## Selecting one of the crystals that contain tin by band gap

The aim was to find, among 9 crystals that contain tin, one whose band gap is 2.01 eV to within 0.08 eV. I used PW91 in GPAW 26.7.0 and calculated one candidate at a time. All calculations start from structures that I relaxed earlier with PBEsol. The known mean atomic mass of the candidates is as follows.

| candidate | mean atomic mass (u) |
|---|---|
| MnNi2Sn (Heusler) | 72.8 |
| SnPbSbCl (R3m) | 120.8 |
| Sn2Se3S (C2) | 84.4 |
| Ti2SnPbO6 (P4/mmm) | 51.8 |
| Si3GeSn2N8 (Pm) | 36.2 |
| GeSnSe4 (P2_1/c) | 84.5 |
| SiGeSn2O8 (Pmmm) | 38.8 |
| MgSnO2 (P2_1/m) | 43.8 |
| SiSnC2O8 (Imm2) | 24.9 |

I relied on a trend seen in earlier results for crystals that contain tin: where the mean atomic mass is higher, the band gap mostly falls.

My first calculation was for SnPbSbCl. The result is 0.00 eV. Since the result is too low, the next candidate has a lower mean atomic mass. I chose MgSnO2 (43.8 u), which gives 1.78 eV. The linear estimate from the last two results is a mean atomic mass of about 33.9 u. Among the remaining crystals, Si3GeSn2N8 with 36.2 u is nearest, and its result is 1.94 eV. This crystal is the one I was looking for.